# The mean nearest-neighbour distance of crystals of four elements: locating a target value

We have 11 crystals of four elements. We look for one with a mean nearest-neighbour distance of 2.642 Å, within 0.020 Å. Each candidate is calculated separately with PET-OMAD-S, using UPET. The mean atomic mass of each candidate is already known. It is listed below.

```
candidate           mean atomic mass (u)
TaGeP2Cl (Ima2)                       70
ZrTaSiGe (Pmmm)                       93
Ta2SbPS2 (Cm)                         96
HfZnCu2Se4 (I-4)                      86
Na2Bi2SeS3 (Imm2)                     80
GaIn4Sb2P3 (Cm)                       87
Au2HgSiTe4 (I-42m)                   142
HfTiWN3 (P3m1)                        75
ZrHf6InN8 (Fm-3m)                     87
HgPbTeS (Pmm2)                       142
VIn2PO8 (Amm2)                        37
```

Among crystals of four elements, a higher mean atomic mass mostly goes with a larger mean nearest-neighbour distance. This is known from earlier results, and it guides our choice.

1. For HfTiWN3, the first candidate, we get 2.155 Å.
2. The value is below the target. The next candidate should have a higher mean atomic mass. We take HgPbTeS, whose mean atomic mass is 142 u. The result is 2.730 Å.
3. The value exceeds the target. Next is ZrTaSiGe, with a lower mean atomic mass, namely 93 u. The calculation gives 2.638 Å.

This crystal meets the target of 2.642 Å. We stop after three runs.